**Selecting from crystals of space group I-42m by band gap**

We search among 12 crystals of space group I-42m for one with a band gap of 0.833 eV within 0.100 eV, computing one candidate at a time with LDA in SIESTA. The following table gives the volume per atom of the candidates, as obtained in earlier calculations.

\begin{tabular}{lr}
\hline
candidate & volume per atom (Å³) \\
\hline
MnAg2SnS4 & 21.8 \\
Cd4TeSeS2 & 27.0 \\
Ga4As3P & 21.7 \\
SrCaZr2O6 & 13.0 \\
CdCu2GeSe4 & 22.6 \\
CdAu2GeSe4 & 25.6 \\
CaTi2PbO6 & 11.3 \\
CsRb2TaO8 & 16.0 \\
CdAu2SiTe4 & 29.5 \\
CdAg2GeTe4 & 30.9 \\
AlCd2AgS4 & 22.1 \\
CaAg2GeO4 & 14.6 \\
\hline
\end{tabular}

Among crystals of space group I-42m, a larger volume per atom has mostly gone together with a smaller band gap in earlier results, and the search makes use of this.

We begin with CsRb2TaO8 and find 3.263 eV. Since the result is too high, we go to a larger volume per atom: Cd4TeSeS2, at 27.0 Å³, gives 0.686 eV. A straight line through the two latest results points to a volume per atom near 26.4 Å³. Of the candidates left, CdAu2GeSe4 (25.6 Å³) fits best. It gives 0.000 eV. The rule of thumb fails for CdAu2GeSe4, so more than the volume per atom matters here. We go on with the search. To raise the result, we pick Ga4As3P, whose volume per atom is smaller at 21.7 Å³. The calculation gives 0.851 eV. The value meets the target of 0.833 eV within the tolerance, so this crystal is the one we want.